Calculations with TASK in GPAW 26.7.0, done for one candidate at a time, are used to find which of 13 crystals of space group P3m1 has a band gap of 4.03 eV, within 0.20 eV. Before these calculations, all structures had been relaxed with PBE. Already available for all candidates is the mean atomic mass, listed here.

| candidate | mean atomic mass (u) |
|---|---|
| Zn2TeS | 72.6 |
| Si5Ge5Sn2 | 61.7 |
| MgZnSeS | 50.2 |
| Zn3CdS4 | 54.6 |
| Zn3CdTe4 | 102.4 |
| Zn2CdSe3 | 80.0 |
| AlBN2 | 16.5 |
| GaAlN2 | 31.2 |
| Al3BN4 | 18.5 |
| CdSnSe2 | 97.3 |
| InBN2 | 38.4 |
| SnC | 65.4 |
| Zn2CdTeSe2 | 88.1 |

Guiding the choice is a trend seen in earlier results for crystals of space group P3m1: a higher mean atomic mass mostly goes with a smaller band gap.

First comes AlBN2, whose band gap comes out as 5.58 eV. This is too high, so a crystal with a higher mean atomic mass comes next: MgZnSeS, whose mean atomic mass is 50.2 u. It gives 3.30 eV. The last two results, joined by a straight line, point to a mean atomic mass of about 39.4 u. Taking InBN2 (38.4 u), the closest remaining, gives 1.39 eV. For InBN2, the value moved the wrong way despite the mean atomic mass, which shows that the mean atomic mass does not decide everything. The search continues from here. For Al3BN4, chosen for its lower mean atomic mass of 18.5 u after a result that was too low, the calculation gives 5.35 eV. From a linear estimate through the last two results, the target lies near a mean atomic mass of 25.1 u. The closest remaining candidate is GaAlN2, at 31.2 u, which gives 4.01 eV. The target of 4.03 eV is met within the tolerance by this crystal, and no further candidates are needed.